Aim of this series: the strain along [001] under uniaxial stress giving Mg3Zn5O8 (Pm) a volume per atom of 11.59 Å³ within 0.01 Å³, found from runs with PET-OMAD-S+D3(BJ) in UPET 0.3.1. Settings available for the runs: -2, -1, 0, +1 and +2 %. Nothing in between could be run.

A first calculation at 0 % gave 11.62 Å³.

Since the value was too high and stretching a crystal usually gives it more volume, the setting was moved to −1 %. That run gave 11.59 Å³.

The search ended here, since the result was inside the tolerance. Total: two runs.